K2SnPbBr6 (P4/mmm): dependence of the band gap on pressure

Calculations with B3LYP in the unnamed code were used to find the pressure that brings the band gap of K2SnPbBr6 (P4/mmm) to 1.41 eV within 0.02 eV. The calculations used crystal structures that had been relaxed with PBE. The computed settings are restricted to 0, 0.5, 1 and 2 GPa.

The search starts at 0 GPa, with a result of 1.89 eV. A value that is too high at the very end of the range leaves only the settings on one side to be tried, and the search accordingly moved to 0.5 GPa, where the result was 1.76 eV.

Drawing a straight line through the last two points places the target at about 1.85 GPa. The run at 2 GPa, the nearest available setting, gives 1.41 eV. This is within the tolerance, and the search ends after three runs.

All runs are summarized in the table below, in the sequence in which they were carried out.

```
pressure (GPa)  band gap (eV)
0                        1.89
0.5                      1.76
2                        1.41
```